The question is which of 14 crystals that contain rubidium has a minimum direct gap of 3.42 eV within 0.20 eV. To answer it, we calculate the minimum direct gap with LDA in GPAW 26.7.0, taking the candidates one by one. The geometries entering these calculations come from a prior relaxation with PBEsol.

For each candidate the mean atomic mass is already known, as the following table shows.

```
candidate             mean atomic mass (u)
RbSO2F (P2_1/m)                       33.7
RbScO2 (R-3m)                         40.6
RbInS2 (I-42d)                        66.1
RbNaO (P4/nmm)                        41.5
Rb2CdSe2O6 (R-3m)                     48.8
RbAlO2 (Fd-3m)                        36.1
RbLiBrCl (R3m)                        51.9
RbLiTa2O6 (P4/mmm)                    55.0
Rb2Ge2Br3Cl3 (P-4m2)                  66.2
RbKMg2F6 (P4/mmm)                     28.7
CsRbNaYCl6 (F-43m)                    54.3
Rb2HgO2 (I4/mmm)                      80.7
RbLiMgF4 (P4/mmm)                     27.5
RbK5Cl6 (C2/m)                        41.1
```

Among crystals that contain rubidium, a higher mean atomic mass has mostly gone together with a smaller minimum direct gap in earlier results. We use this trend to decide which candidate to try next.

We start with RbNaO, whose minimum direct gap comes out as 0.91 eV. To raise the result, a candidate with a lower mean atomic mass is selected: RbLiMgF4 (27.5 u), giving 5.39 eV. The straight line through the two most recent results reaches the target at a mean atomic mass of about 33.7 u. Choosing the nearest remaining crystal, RbSO2F with 33.7 u, we find 4.05 eV. By a linear estimate from the last two results, the target should lie at a mean atomic mass of about 36.6 u. The candidate left that comes nearest is RbAlO2, with 36.1 u, and its result is 3.24 eV. With this result inside the tolerance, we have found the crystal we were looking for.